## Selecting a crystal with a set mean nearest-neighbour distance from crystals that contain rhodium

Which of 11 crystals that contain rhodium has a mean nearest-neighbour distance of 2.05 Å, within 0.01 Å? Candidates are calculated one at a time with PBEsol in the unnamed plane-wave code.

The mean atomic mass of each candidate is already known:

```
candidate              mean atomic mass (u)
Al2CuRh (Heusler)                        55
PtRhRu2 (P4mm)                          125
Mg2CoNi4RhC2 (I4/mmm)                    47
Fe4Co3Rh (P4/mmm)                        63
Pd3Rh5Mo (Imm2)                         103
CoPd2Rh (C2/m)                           94
TiAlNiRh (P4mm)                          59
TiAlCuRh (P4mm)                          60
CuRhMo2 (P4mm)                           90
FeRh2S4 (C2/m)                           56
InRh (CsCl type)                        109
```

The choice is guided by earlier results for crystals that contain rhodium: a higher mean atomic mass there mostly comes with a larger mean nearest-neighbour distance.

1. The first candidate is InRh, with a mean nearest-neighbour distance of 2.76 Å.
2. Since the value is too high, the next candidate is Mg2CoNi4RhC2, whose mean atomic mass is lower (47 u). Result: 2.05 Å.

The search stops here, since this crystal matches 2.05 Å.